This search looked for a crystal among 15 films with (11-20) faces whose ionisation energy came to 5.96 eV within 0.08 eV, calculating each candidate in turn with HSE06@PBE in GPAW 26.7.0. The crystal structures had been relaxed beforehand with PBE.

Earlier calculations had already given the band gap of every candidate. These values were as follows.

```
candidate         crystal structure                   film  band gap (eV)
Al2SbAs(11-20)                  R3m                  8.5 Å           1.50
MgZnSeS(11-20)                 P3m1                  4.0 Å           4.10
AlGa2P3(11-20)                 P3m1                  3.9 Å           2.78
AlGaIn2P4(11-20)               P3m1                  8.1 Å           2.44
GaAs(11-20)                wurtzite                 12.2 Å           1.55
CdS(11-20)                        –  8 Å, S at the surface           2.69
Zn2CdSe3(11-20)                P3m1                  4.2 Å           3.05
Al2GaSb3(11-20)                P3m1                  8.8 Å           1.28
MgZn2SeS2(11-20)               P3m1                  5.9 Å           3.49
Pb2TeSe(11-20)                 R-3m                  9.0 Å           1.50
HfSiC2(11-20)                   R3m                  9.9 Å           1.50
SrMoGeO6(11-20)                P312                 10.3 Å           4.13
LuYO3(11-20)                   P3m1                  5.4 Å           3.83
Cd2SeS(11-20)                  P3m1                  8.6 Å           2.46
MgO(11-20)                 P6_3/mmc                  3.5 Å           4.54
```

Among films with (11-20) faces, a larger band gap had mostly gone with a higher ionisation energy in earlier results, and the candidates were chosen accordingly.

First, Al2SbAs(11-20) was calculated, giving 5.37 eV. The result fell short of the target, and AlGaIn2P4(11-20), whose band gap was 2.44 eV, was chosen for its larger band gap. It gave 5.93 eV. With this result, the crystal that had been sought was found after two runs.